Using PBE in the unnamed plane-wave code, we will calculate the density of 10 crystals of space group Pmma one by one until we find one at 7.902 g/cm³, allowing a deviation of 0.200 g/cm³. Before starting, here is the mean atomic mass of each candidate, which is already known.

| candidate | mean atomic mass (u) |
|---|---|
| SnO | 67 |
| KZr | 65 |
| BeH2 | 4 |
| CsSc | 89 |
| AgW | 146 |
| NiSi | 43 |
| BiH | 105 |
| Nb2PdSe4 | 87 |
| NbSi | 60 |
| BaBe3H6 | 17 |

Here a trend helps: among crystals of space group Pmma, a higher mean atomic mass mostly goes with a higher density, according to earlier results. This guides which candidate to try next.

1. First on the list is NbSi, which gives a density of 6.392 g/cm³.
2. That falls short, so the next candidate is SnO, with a higher mean atomic mass of 67 u. Its result is 6.052 g/cm³.
3. The result for SnO moved away from the target, against the rule of thumb. So mean atomic mass is not all that counts, and the search continues. Because the result is too low, we choose Nb2PdSe4, whose mean atomic mass of 87 u is higher. Its result is 7.126 g/cm³.
4. A straight line through the last two results puts the target at a mean atomic mass of about 101 u. Among the crystals left, BiH comes nearest (105 u), and it gives 7.773 g/cm³.

Here we have found the crystal we wanted, after four runs.